Which of 14 crystals that contain zirconium has a formation energy of −2.99 eV/atom, within 0.10 eV/atom? Candidates are calculated one after another with PBEsol in GPAW.

Known values of the volume per atom from earlier calculations are collected for all candidates here.

\begin{tabular}{lrr}
\hline
candidate & structure & volume per atom (Å³) \\
\hline
ZrGa12 & Fm-3m & 22.3 \\
ZrNbC2 & P3m1 & 13.6 \\
Zr6TeSe5 & P-62m & 19.9 \\
Zr3TaC4 & Cmmm & 12.2 \\
Sr2ZrHfO6 & I4/m & 13.6 \\
ZrS2 & P4\_2/nmc & 20.0 \\
Zr2InCuAu & Cmmm & 18.8 \\
ZrHfAl2Au2 & P-62m & 18.1 \\
ZrHfInC & P-6m2 & 17.5 \\
ZrHfTiGeO8 & Pm & 11.3 \\
ZrTi3Si8 & Cm & 14.6 \\
ZrHf2NbN4 & Cmmm & 11.3 \\
ZrHf2SnO8 & Pmm2 & 11.1 \\
Zr3HfO8 & Cm & 14.6 \\
\hline
\end{tabular}

Among crystals that contain zirconium, a larger volume per atom has mostly gone with a higher formation energy in earlier results, and the search uses this to choose. The first candidate is ZrGa12, with a formation energy of 0.31 eV/atom. Since the result exceeds the target, Zr3TaC4 follows, its volume per atom being smaller at 12.2 Å³. The result is −0.92 eV/atom. With the result too high, ZrHf2SnO8 is chosen for its smaller volume per atom of 11.1 Å³. It returns −3.04 eV/atom. With this result, the crystal sought has been found, and the search stops after three runs.